We have 14 crystals that contain carbon and want one with a formation energy of 1.15 eV/atom, give or take 0.07 eV/atom. The formation energy is obtained from r2SCAN+rVV10 calculations in the unnamed plane-wave code, for one candidate after another.

We already have the volume per atom for each candidate from previous calculations:

```
candidate    structure  volume per atom (Å³)
Pb2Te5SeC         P3m1                28.860
GeSn4C3            R3m                18.604
HfSi6C7            R3m                11.034
GeSn5C4            R3m                18.021
RuMo3CN3          P3m1                10.068
H2SeC6S2I2         P-1                17.507
Se2C            rutile                30.420
Si2SnC3           P3m1                12.596
At2H2SeC6S2        P-1                18.263
Nb4CrCN4           R3m                10.483
GePb4C3            R3m                21.405
NbSi6C7            R3m                10.853
ZrV2CN2           Imm2                10.014
SnC             P6_3mc                15.952
```

We choose with a rule drawn from earlier results for crystals that contain carbon: a larger volume per atom mostly means a higher formation energy. We start with GeSn4C3, whose formation energy comes out as 0.71 eV/atom. That is too low, so next we take a crystal with a larger volume per atom: GePb4C3, whose volume per atom is 21.405 Å³. It gives 1.20 eV/atom. Since the result lies within the tolerance, this is the crystal sought and no further candidates need checking.